Search over 9 crystals of three elements. Target minimum direct gap: 1.3 eV within 0.1 eV. Each candidate is a separate optB88-vdW calculation in VASP.

The mean atomic mass is already known for every candidate:

```
candidate	structure	mean atomic mass (u)
Al2BP3	Imm2	26.3
Y2AlN3	P6_3mc	41.1
AlCuTe2	I-42d	86.4
CaTiO3	R3c	27.2
SrTiO3	cubic perovskite	36.7
Ga2BP3	Imm2	40.5
In2BP3	Imm2	55.6
YAlO3	P6_3/mmc	32.8
YAlO3	Pnma	32.8
```

The search relies on earlier results for crystals of three elements. In these, the minimum direct gap is mostly smaller where the mean atomic mass is higher.

Starting candidate: In2BP3, with 0.6 eV. The value is too low, so the search moves to a lower mean atomic mass. Ga2BP3 has 40.5 u, and its result is 1.2 eV. The target was 1.3 eV. This crystal meets it. No further candidates are needed.